The search looks among 11 crystals that contain molybdenum for one with a formation energy of -0.30 eV/atom, within 0.03 eV/atom. Each candidate is calculated in turn with PET-MAD-S 1.6 in UPET.

The table lists the candidates with their volume per atom. The values come from earlier calculations.

| candidate | structure | volume per atom (Å³) |
|---|---|---|
| HfW2MoSi5 | Cm | 14.56 |
| Zr2Mo3N5 | P-6m2 | 10.97 |
| W2MoSi6 | C222 | 13.27 |
| TiWMo2Ge8 | Pm | 15.80 |
| NbMo2 | P-3m1 | 16.46 |
| W2MoN3 | P-62m | 10.10 |
| Nb2WMo | Cmm2 | 16.97 |
| HfNbW2Mo2 | Imm2 | 17.56 |
| Nb2Mo2CN3 | P3m1 | 10.57 |
| Ti3MoSi2C6 | C2 | 12.14 |
| WMo | Fd-3m | 15.85 |

For crystals that contain molybdenum, earlier results link a larger volume per atom with a higher formation energy in most cases. The choice of the next candidate followed this rule. The first candidate is TiWMo2Ge8. Its formation energy is -0.13 eV/atom. This exceeds the target. W2MoSi6 is chosen next, since its volume per atom of 13.27 Å³ is smaller. The result is -0.30 eV/atom. This crystal is the one sought. The search needed two runs in total.